The question is which of 12 films with (100) faces has a work function of 5.639 eV, within 0.060 eV. I calculated candidates one at a time using LDA in VASP 6.6.1.

The table below gives the mean nearest-neighbour distance of each candidate, taken from earlier calculations.

| candidate | crystal structure | film | mean nearest-neighbour distance (Å) |
|---|---|---|---|
| Al2Cu(100) | I4/mcm | 5.9 Å | 2.4609 |
| Ca2CuCl2O2(100) | I4/mmm | 3.8 Å | 2.2332 |
| PdPtSi2(100) | Pmn2_1 | 5.3 Å | 2.3695 |
| Cu2IN(100) | I-4m2 | 7.1 Å | 1.9852 |
| Fe2Ni3(100) | C2/m | 3.5 Å | 2.3645 |
| LiAg3(100) | I4/mmm | 7.9 Å | 2.7152 |
| LaAuSb2(100) | P4/nmm | 8.8 Å | 2.8658 |
| WP(100) | – | 11 Å, P at the surface | 2.4345 |
| NiPtSi2(100) | Pmn2_1 | 3.5 Å | 2.3392 |
| TaWMo(100) | Fmm2 | 6.3 Å | 2.5745 |
| CoNi2Si6(100) | Immm | 5.6 Å | 2.2808 |
| PdS2(100) | Pbca | 8.3 Å | 2.1342 |

I chose the next candidate using a trend from earlier results for films with (100) faces: where the mean nearest-neighbour distance is larger, the work function is mostly smaller.

1. The first candidate is NiPtSi2(100), and its work function comes out as 5.092 eV.
2. Too low. I moved to PdS2(100), whose mean nearest-neighbour distance is smaller at 2.1342 Å, and got 5.604 eV.

This crystal is the match, and the search is finished after two runs.